The question was at which biaxial strain in its plane the electron affinity of MgCdCl4 (single layer) reaches 3.51 eV, within 0.01 eV. It was answered by calculations with HSE06 in VASP 6.6.1. All structures used here had first been relaxed with PBE. Calculations are restricted to the settings 0, +0.8, +1.6 and +3.2 %, and no others can be run.

First, a run at 0 % was made, giving 3.29 eV.

Since the first run already used an extreme setting and its value came out too low, the search could only continue in one direction. The next run was made at +1.6 %, which gave 3.40 eV.

A linear estimate from the last two runs puts the target at about +3.20 %, so the nearest setting available, +3.2 %, was used next. It gave 3.51 eV.

The target of 3.51 eV is met within the tolerance, so no further runs were needed.